For Al2O3 (R-3c), the goal is a band gap of 5.65 eV within 0.05 eV, and the biaxial strain in the (0001) plane that gives it is sought through PBEsol calculations in Quantum ESPRESSO. Runs are possible at 0, +0.8, +1.6 and +2.4 % only, so the answer has to be one of these settings.

Starting at +0.8 %, the calculation gives 5.75 eV. This is too high, and one run does not show which way to go, so a second run is made at +2.4 %. It gives 5.27 eV. The runs at +0.8 % and +2.4 % lie on either side of the target, so +1.6 % is chosen next. The result is 5.51 eV. The search ends without a match. Settings +0.8 % and +1.6 % are neighbours and their results bracket 5.65 eV, yet both fall outside the tolerance. Of the two, +0.8 % comes closest at 5.75 eV. Linear interpolation puts the target at about +1.13 %.